# Finding the right pressure for a target volume per atom of MgSiN2 (I-42d)

We want to find the pressure at which MgSiN2 (I-42d) has a volume per atom of 10.38 Å³, to within 0.02 Å³. The calculations use PBEsol in CP2K. Only the settings 0, 2.5, 5 and 7.5 GPa can actually be computed here.

A first run at 0 GPa comes out at 10.80 Å³. We are too high at the moment. Recall that pressure lowers the volume per atom. Following that, we try 5 GPa next, which gives 10.50 Å³. A linear estimate from the last two points puts the target near 7.0 GPa, so we run at 7.5 GPa, the closest setting, and get 10.37 Å³. This lands close enough to 10.38 Å³, and we stop.